For As2SeS2 (single layer), the biaxial strain in its plane giving an electron affinity of 3.694 eV, within 0.006 eV, is located through PBE calculations in VASP. Calculations can be set up at -2, -1, 0, +1 and +2 % and at no other settings.

At 0 %, the result is 3.715 eV. The value is above target. To find the direction, the next run is at +2 %: 3.764 eV. A linear estimate from the last two runs puts the target at about -0.9 %. The run at -1 %, the closest setting, gives 3.697 eV. This is close enough to 3.694 eV. The search is complete.